## Choosing the biaxial strain in the (001) plane for K3Sb (Fm-3m) to reach a set Poisson's ratio

The question here is at which biaxial strain in the (001) plane the Poisson's ratio of K3Sb (Fm-3m) reaches 0.274, within 0.001. We answer it with PBEsol calculations in Quantum ESPRESSO 7.5. The available settings for this search are 0, +1.2, +2.4 and +3.6 %, so the answer has to be taken from these alone.

At 0 %, the starting point, the result is 0.280. The starting setting was at one end of the range, and the value it produced is too high. This leaves only settings on one side to try. We therefore continue with +1.2 %, which yields 0.276. Going further in the same direction, to +3.6 %, gives 0.269. Based on a linear estimate through the last two runs, the target should lie at about +1.9 %. At +2.4 %, the nearest available setting, the result is 0.274. The search is therefore complete after four runs.

For reference, every run from the preceding steps is collected here in chronological order.

| strain (%) | Poisson's ratio |
|---|---|
| 0 | 0.280 |
| 1.2 | 0.276 |
| 3.6 | 0.269 |
| 2.4 | 0.274 |